On the biaxial strain in the (0001) plane at which CdCu7O8 (P3m1) attains a set density

At which biaxial strain in the (0001) plane does the density of CdCu7O8 (P3m1) come to 5.911 g/cm³, within 0.005 g/cm³? Calculations with PET-OMat-S, run in UPET 0.3.1, are used to answer this. Only the settings -1.5, -1, -0.5 and 0 % can be used for runs.

The first run is made at 0 %. Result: 5.852 g/cm³. The value so far is too low. Since stretching a crystal usually lowers its density, −0.5 % was run next. It gave 5.882 g/cm³. A linear estimate from the last two runs puts the target near −0.98 %. The closest setting available is −1 %, which gives 5.912 g/cm³. The target of 5.911 g/cm³ is met within the tolerance. The search is complete after three runs.